This problem asks for the strain along [0001] under uniaxial stress that brings the volume per atom of GaIn3Sb4 (R3m) to 35.22 Å³, within 0.02 Å³. Each run is a PBE calculation in VASP 6.6.1. The settings for which runs can be made are limited to 0, +0.75, +1.5 and +2.25 %. Values between or beyond these cannot be calculated.

Starting at 0 %, the calculation gives 34.92 Å³. The current value is too low. It is known that stretching a crystal usually gives it more volume, so the search continues with +0.75 %, which yields 35.06 Å³. A linear estimate from the last two results places the target at about +1.61 %. The closest setting available, +1.5 %, gives 35.21 Å³. This lies within the tolerance of the target value, and no further runs are needed.